This section looks for the biaxial strain in the plane normal to [001] that gives Al2Cu (I4/mcm) a pressure of 1.1 GPa, within 0.3 GPa. All runs use PBE in the unnamed plane-wave code. Calculations are available only at -4.16, -3.64, -0.88 and +0.91 %.

Run 1 is at −4.16 % and gives 5.2 GPa. A result that is too high calls for a change of setting. The change is chosen because stretching a crystal lowers the pressure in it. −3.64 % is taken next. It yields 4.7 GPa. The last two runs define a straight line. It meets the target at about +0.10 %. The next run is at +0.91 %, the nearest available setting, and gives −1.1 GPa. The straight line through the last two points gives −0.82 %. The nearest possible setting is −0.88 %. There the value is 1.1 GPa. The result matches the target of 1.1 GPa within the tolerance. No further run is needed.